Task: among 11 crystals of space group R3m, find one with an estimated Vickers hardness of 5.2 GPa, within 0.1 GPa. I compute one candidate at a time, using LDA in CP2K. Each candidate's bulk modulus, taken from earlier calculations, is shown below.

| candidate | bulk modulus (GPa) |
|---|---|
| Si7Sn3 | 75.66 |
| SiGe9 | 75.67 |
| AlInAs2 | 66.02 |
| AlBAs2 | 93.06 |
| InBP2 | 90.53 |
| Ga2AsP | 81.23 |
| Al2Ga2Sb3As | 59.80 |
| Ga7AsP6 | 87.42 |
| Ge5Sn2C | 75.73 |
| Si5Ge3Sn2 | 71.60 |
| Al7AsP6 | 86.54 |

Previous results for crystals of space group R3m link bulk modulus and estimated Vickers hardness. Those with a higher bulk modulus mostly have a higher estimated Vickers hardness, and I choose on that basis. The first calculation, for Al7AsP6, gives 7.3 GPa. That is above the target. Next is Si5Ge3Sn2, with a lower bulk modulus of 71.60 GPa. Result: 5.5 GPa. A straight line through the last two results puts the target at a bulk modulus of about 69.11 GPa. Of those left, AlInAs2 comes nearest, at 66.02 GPa. It gives 5.2 GPa. This crystal meets the target. Done after three runs.